## Share of In replaced by Ga needed for In2AsP (Pmn2_1) to reach a target estimated Vickers hardness

Calculations with PET-OMAD-S in UPET were run to find the share of In replaced by Ga that brought the estimated Vickers hardness of In2AsP (Pmn2_1) to 4.11 GPa within 0.10 GPa. Runs were possible only at 0, 25, 50, 75 and 100 %.

At 75 %, the initial run yielded 5.46 GPa. The result exceeded the target, and a single run did not show which way to go. A second run at 25 % gave 4.40 GPa.

A straight line through the last two runs reached the target at about 11 %. The nearest available setting was 0 %, which gave 4.09 GPa. This was within the tolerance, and the search ended after three runs.

A complete log of the runs, in order of execution, follows.

```
share replaced (%)  estimated Vickers hardness (GPa)
75                                              5.46
25                                              4.40
0                                               4.09
```